Calculations with PET-MAD-S 1.6 in UPET 0.3.1 were performed for one candidate at a time, to identify which of 9 films that contain lanthanum has a surface energy of 0.941 J/m² within 0.030 J/m².

Earlier calculations give the following values of the mean nearest-neighbour distance for the candidates.

```
candidate      crystal structure    film  mean nearest-neighbour distance (Å)
LaCu2Sn2(100)             P4/nmm   9.0 Å                                2.704
Th3LaZn2(110)               Fmm2   7.3 Å                                2.989
LaYSi(100)                I4/mmm   6.7 Å                                3.042
LaB6(110)                  Pm-3m  11.8 Å                                1.868
LaBi(001)              rock salt   6.7 Å                                3.279
LaBi2(110)                  Cmce   9.2 Å                                3.155
SrLa(11-20)              WC type   9.6 Å                                3.503
LaAl3Cu(100)                I4mm   6.4 Å                                2.590
KLaTiO4(100)              P4/nmm   7.6 Å                                2.096
```

Among films that contain lanthanum, a larger mean nearest-neighbour distance has mostly gone with a lower surface energy in earlier results, and the selection was made accordingly.

1. For LaBi(001), the first candidate, the calculated surface energy is 0.478 J/m².
2. The value lies below the target. Th3LaZn2(110), whose mean nearest-neighbour distance is smaller at 2.989 Å, was calculated next and gives 1.171 J/m².
3. Connecting the last two results by a straight line gives a mean nearest-neighbour distance of about 3.085 Å for the target. The next candidate, LaYSi(100) (3.042 Å), gives 1.057 J/m².
4. Too high. Moving to a larger mean nearest-neighbour distance, the next candidate is LaBi2(110) (3.155 Å), which yields 0.823 J/m².

The search was stopped after four runs. According to the results so far and the rule used to select candidates, the sought crystal should have a mean nearest-neighbour distance in the range 3.042 Å to 3.155 Å. No untried candidate lies in this range, and the closest value obtained was 1.057 J/m², for LaYSi(100).